### Screening crystals that contain lutetium by maximum zone-centre phonon frequency without LO shift

Which of 9 crystals that contain lutetium had a maximum zone-centre phonon frequency without LO shift of 689 cm⁻¹, within 20 cm⁻¹? We calculated one candidate after another with PET-OMat-S in UPET 0.3.1. The table below lists the mean nearest-neighbour distance of each candidate from earlier calculations.

| candidate | mean nearest-neighbour distance (Å) |
|---|---|
| LuFe2 (cubic Laves) | 2.67 |
| LuMgAl3In3 (P-4m2) | 3.05 |
| LuS (rock salt) | 2.69 |
| LuPtBi (half-Heusler) | 2.89 |
| LuGa3Te4 (I422) | 2.94 |
| LuSc2N3 (P-3m1) | 2.29 |
| LuScGa6N8 (C2/m) | 2.09 |
| NaLuVO4 (I4mm) | 1.98 |
| LuBi (rock salt) | 3.12 |

We relied on a trend seen earlier for crystals that contain lutetium, where those with a larger mean nearest-neighbour distance mostly had a lower maximum zone-centre phonon frequency without LO shift. For the first candidate, LuGa3Te4, the maximum zone-centre phonon frequency without LO shift came out as 167 cm⁻¹. Since the result was too low, we chose NaLuVO4, with a smaller mean nearest-neighbour distance of 1.98 Å. It gave 677 cm⁻¹. That matched the target of 689 cm⁻¹, so the search stopped after two runs.